Using the chgnet package and CHGNet 0.3.0, we look for the biaxial strain in the (001) plane at which the calculated volume per atom of Ca2SiO4 (Pnma) equals 13.645 Å³, allowing a deviation of 0.040 Å³. The set of possible settings is fixed: runs can be made at -4.5, -3, -1.5 and 0 %, but not at any other value.

We begin with a run at 0 %, which gives 14.133 Å³.
Our current result is too high, and we know that stretching a crystal usually gives it more volume. This tells us which side of the range to search, and the next run, with -3 %, gives 13.636 Å³.
This result is within the tolerance, which completes the search.
For an exact value of 13.645 Å³, interpolation between the runs gives a setting of about -2.95 %.